The aim of this search is a degree of spin polarisation near the Fermi level of 59 % within 2 % among 8 crystals that contain chromium. The degree of spin polarisation near the Fermi level of each candidate was calculated individually with r2SCAN+rVV10 in the unnamed code. From earlier calculations, I have the following values of volume per atom for the candidates.

| candidate | structure | volume per atom (Å³) |
|---|---|---|
| Ti2CrSe2S4 | P3m1 | 19.457 |
| CrCuBr4 | P2/m | 24.213 |
| CrTe2 | P-3m1 | 25.998 |
| Nb4CrCN4 | R3m | 10.483 |
| TaCrC2 | P4/mmm | 10.295 |
| CrGa2S4 | P-3m1 | 20.201 |
| CrIn2F4 | I4/mmm | 16.902 |
| Cr2AlN | P6_3/mmc | 11.483 |

Earlier results for crystals that contain chromium show that those with a larger volume per atom mostly have a higher degree of spin polarisation near the Fermi level. I used this to guide the choice of the next candidate.

Starting with CrIn2F4, I obtain 36 %. Because this is too low, I picked CrGa2S4 next, with a larger volume per atom (20.201 Å³). The calculation yields 77 %. Drawing a straight line through the two most recent results gives a volume per atom of roughly 18.753 Å³. I therefore calculated Ti2CrSe2S4 (19.457 Å³), the nearest candidate left, and obtained 58 %. With this result, the crystal meets the target value 59 %, and no further candidates were needed.